## How the pressure can be chosen to give Ba2ZrTiO6 (Fm-3m) a set lattice parameter a

Our aim is to find the pressure at which Ba2ZrTiO6 (Fm-3m) has a lattice parameter a of 8.1715 Å, within 0.0080 Å. To this end we carry out a series of rigid-ion Morse calculations in LAMMPS. Here the choice is limited: a run can be performed at 0, 2.5, 5, 7.5 and 10 GPa, and at no other setting.

Our first run is made at 0 GPa and returns 8.1852 Å. So far the result is too high. Physics tells us that pressure usually shortens the lattice parameters, and following that hint we move to 5 GPa, where the value comes out at 8.1105 Å. Because the target sits between the results at 0 GPa and 5 GPa, we next try 2.5 GPa, between those settings, and find 8.1464 Å. Between the neighbouring settings 0 GPa and 2.5 GPa the result passes through the target of 8.1715 Å, but neither of them lands within the tolerance. The best we can offer is 0 GPa, at 8.1852 Å. A straight line through the two results suggests that the target corresponds to roughly 0.9 GPa.